### Selecting a crystal from crystals of space group P-3m1 that contain oxygen by its bulk modulus

We search 12 crystals of space group P-3m1 that contain oxygen for a crystal with a bulk modulus of 141 GPa, accepting deviations up to 3 GPa. Each candidate is calculated separately with MACE-MPA-0 in MACE 0.3.16. For each candidate, the formation energy is already known from previous calculations, as the table shows.

| candidate | formation energy (eV/atom) |
|---|---|
| ScAl2InO6 | -2.9146 |
| HfAg2PbO4 | -1.4471 |
| ZnAg2SnO4 | -0.8848 |
| Ba2SrHf3O9 | -3.5240 |
| LaLuAl2O6 | -3.3293 |
| ZnCu2SnO4 | -1.0145 |
| LaYSc2O6 | -3.6500 |
| Ba3Zr2TiO9 | -3.3252 |
| CdCu2SnO4 | -0.9637 |
| Ti4In2SiO | -0.7871 |
| Sr3TiNb2O9 | -3.0468 |
| AlGa3Ag4O8 | -1.5495 |

Since earlier results for crystals of space group P-3m1 that contain oxygen show a lower bulk modulus mostly accompanying a higher formation energy, this relation serves as a guide in the search.

1. For Ti4In2SiO, with which the search opens, the result is 111 GPa.
2. This is too low, so the next candidate should have a lower formation energy. We choose AlGa3Ag4O8, whose formation energy is -1.5495 eV/atom, and obtain 143 GPa.

The crystal therefore matches the target within the tolerance and is the one the search was looking for.